### Finding the biaxial strain in the (001) plane that gives GeSnO4 (P2_1/c) a chosen density

This section looks for the biaxial strain in the (001) plane at which GeSnO4 (P2_1/c) has a density of 6.26 g/cm³. A deviation of 0.01 g/cm³ is allowed. The calculations use PET-OMat-S in UPET. The calculations can only be done at -1, -0.5, 0, +0.5 and +1 %.

The first run, at +0.5 %, gives 6.31 g/cm³. So far the result is too high. Since stretching a crystal usually lowers its density, the next setting should be +1 %. The run with +1 % gives 6.26 g/cm³. The result matches 6.26 g/cm³ within the tolerance. So the search stops after two runs.